Search for the biaxial strain in the (010) plane that brings the density of Nb2CN (Imm2) to 7.926 g/cm³, within 0.030 g/cm³. The values are calculated with r2SCAN in VASP. The calculations can be done at -1.5, 0, +1.5 and +3 % and at no other setting.

First run: 0 %, giving 7.714 g/cm³.
Because stretching a crystal usually lowers its density and the current value is too low, the next setting to try is −1.5 %. This yields 7.912 g/cm³.
The tolerance is met. The search stops here.